The elastic constant C11 of crystals that contain indium: selection of a crystal with the wanted value

The search covers 10 crystals that contain indium, with a target elastic constant C11 of 279 GPa and a tolerance of 9 GPa. Calculations are made with SevenNet-l3i5 in SevenNet 0.13.0, one candidate at a time. From previous calculations, the mean nearest-neighbour distance is available for each candidate. These values are given below.

\begin{tabular}{lrr}
\hline
candidate & structure & mean nearest-neighbour distance (Å) \\
\hline
In3CuAg & P3m1 & 2.81 \\
Al2GaInN4 & P3m1 & 1.95 \\
AlInCu2Se4 & P-3m1 & 2.36 \\
Ga2InSbN4 & P-42m & 2.05 \\
MgHfInC & P-6m2 & 2.48 \\
LiInTe2 & R-3m & 3.03 \\
AlGa4InN6 & P3m1 & 1.97 \\
In5As2P3 & R3m & 2.60 \\
InAuTeSe & P3m1 & 2.68 \\
InFe6Si & R-3m & 2.40 \\
\hline
\end{tabular}

The choice is guided by a trend seen in earlier results for crystals that contain indium: as the mean nearest-neighbour distance rises, the elastic constant C11 mostly falls. An elastic constant C11 of 264 GPa is obtained for InFe6Si, the first candidate. This is too low, so a crystal with a smaller mean nearest-neighbour distance is taken next: AlInCu2Se4, with 2.36 Å. It gives 59 GPa. Contrary to the rule of thumb, AlInCu2Se4 lies further from the target, which shows that the mean nearest-neighbour distance alone does not decide. The search goes on. Since the value is too low, Al2GaInN4 is calculated next for its smaller mean nearest-neighbour distance of 1.95 Å. The result is 284 GPa. The crystal sought is thus identified after three runs.